Picking one of the crystals of four elements by its Young's modulus

Among 15 crystals of four elements, we looked for one with a Young's modulus of 82.20 GPa, within 10.00 GPa. The Young's modulus was calculated with PET-OMAD-S in UPET, candidate by candidate. We started from earlier results. The table gives the formation energy for each candidate.

| candidate | structure | formation energy (eV/atom) |
|---|---|---|
| AlGa4InN6 | P3 | −0.6487 |
| Zr2HfSi3N8 | P1 | −1.2523 |
| LaRu3SiSb | P-6m2 | −0.4137 |
| Ti2VCN2 | I4mm | −1.4029 |
| Nb2Cd3SbP3 | R3m | −0.0160 |
| Y4GaPd4Bi | P4/m | −0.8904 |
| In3BAs2P2 | Pmm2 | −0.0112 |
| Al2InP2N | P3m1 | −0.4269 |
| HfTa2NbC4 | P2/m | −0.7898 |
| GaCd2AgSe4 | I-42m | −0.4842 |
| Y2Ga3InN6 | P31m | −0.7059 |
| Ta2Nb2V3N7 | C2/m | −1.1670 |
| TiTa4WC6 | P3m1 | −0.6069 |
| Sn3TeSe3S2 | R3 | −0.3221 |
| KNa3Ag8S6 | Cm | −0.4382 |

For crystals of four elements, earlier data linked formation energy and Young's modulus. A higher formation energy mostly came with a lower Young's modulus. That guided which candidate we tried.

A first calculation on TiTa4WC6 gave a Young's modulus of 396.02 GPa. This was too high. We picked In3BAs2P2, with a higher formation energy of −0.0112 eV/atom. The result was 86.27 GPa. With 86.27 GPa, In3BAs2P2 was close enough to 82.20 GPa. The search used two runs.